**Locating the pressure at which H9C11O (P-1) reaches a target lattice parameter b**

Target: a lattice parameter b of 9.232 Å for H9C11O (P-1), within 0.010 Å. Variable: pressure. Method: rVV10 in the unnamed code. Runs are available only at 0, 0.5, 1 and 2 GPa.

The first run, at 0.5 GPa, gives 9.323 Å. The result so far is too high, and pressure usually shortens the lattice parameters. This points to 1 GPa, which gives 9.235 Å. This is within tolerance. The search ends.